Search among films with (100) faces for a target ionisation energy

The ionisation energy of 11 films with (100) faces is calculated one by one with vdW-DF-cx in SIESTA until one comes to 7.119 eV within 0.200 eV. Before these calculations, all structures had been relaxed with PBEsol.

For each candidate, the band gap is known from earlier calculations:

| candidate | crystal structure | film | band gap (eV) |
|---|---|---|---|
| NaZnAs(100) | P4/nmm | 8.2 Å | 0.4 |
| Zn4CdSe5(100) | I-4m2 | 8.1 Å | 2.0 |
| SnPb4Se5(100) | I4/mmm | 4.3 Å | 1.4 |
| Ga3AsP2(100) | Cmc2_1 | 11.6 Å | 1.4 |
| NaNiO2(100) | C2/m | 5.0 Å | 0.2 |
| ZrO2(100) | Pca2_1 | 10.5 Å | 3.5 |
| La2Si3N4O3(100) | P-42_1m | 3.9 Å | 2.8 |
| Sr4BiSb(100) | I4mm | 5.0 Å | 0.3 |
| HfO2(100) | Pca2_1 | 5.2 Å | 4.1 |
| NbAlO4(100) | C2/m | 5.8 Å | 3.6 |
| AlIn4As3P2(100) | I-4m2 | 4.2 Å | 1.7 |

Earlier results for films with (100) faces show that those with a larger band gap mostly have a higher ionisation energy. This trend guides the choice of candidates, and it applies only to films with (100) faces. The first candidate is HfO2(100), with an ionisation energy of 7.329 eV. Too high: the search moves to a smaller band gap, choosing NbAlO4(100) (3.6 eV). The result is 7.524 eV. Contrary to the rule of thumb, NbAlO4(100) moves the result away from the target, which shows that the band gap is not the only factor. The search continues. The next candidate, ZrO2(100), has a smaller band gap of 3.5 eV and gives 7.131 eV. With this result the crystal meets the target of 7.119 eV, after three runs in all.